Finding a target defect formation energy within point defects in crystals that contain tin

Which of 9 point defects in crystals that contain tin has a defect formation energy of 1.305 eV, within 0.080 eV? Candidates are calculated one by one with PET-MAD-S 1.6 in UPET.

Known from earlier calculations, the maximum shift of a host atom values of the candidates are as follows.

| candidate | crystal structure | defect | max. shift of a host atom (Å) |
|---|---|---|---|
| GeSn2Te2Se | P3m1 | Se interstitial, cell of 25 atoms | 0.93 |
| MgCu4Sn | F-43m | Sn vacancy, cell of 23 atoms | 0.40 |
| Ge3Sn | P3m1 | H interstitial, cell of 33 atoms | 0.15 |
| SiSn | Imm2 | Si vacancy (site 1 of 3), cell of 29 atoms | 0.47 |
| Si2Ge5Sn | P3m1 | Ge-on-Si antisite (site 1 of 2), cell of 32 atoms | 0.04 |
| Si4Ge3SnC2 | Cm | Si vacancy (site 3 of 4), cell of 29 atoms | 0.41 |
| Si2Ge3Sn | P3m1 | Ge vacancy (next to 4 Si), cell of 23 atoms | 2.02 |
| Si3GeSnC3 | Pmm2 | C vacancy (3-fold site), cell of 31 atoms | 0.15 |
| TaSn2 | I4/mcm | Sn-on-Ta antisite, cell of 24 atoms | 0.16 |

For point defects in crystals that contain tin, a larger maximum shift of a host atom has mostly come with a higher defect formation energy in earlier results, and the choice uses this. Starting with the Si vacancy in SiSn gives 2.112 eV. The last result is above the target, so the search moves to a smaller maximum shift of a host atom. The Ge-on-Si antisite in Si2Ge5Sn, with 0.04 Å, gives -0.062 eV. The last two points suggest, on a straight line, a maximum shift of a host atom of about 0.31 Å. With 0.40 Å, the Sn vacancy in MgCu4Sn is the closest remaining choice, giving 1.702 eV. Too high. A crystal with a smaller maximum shift of a host atom comes next: the H interstitial in Ge3Sn, at 0.15 Å. It gives 1.284 eV. Done in four runs: this crystal is the one that was looked for.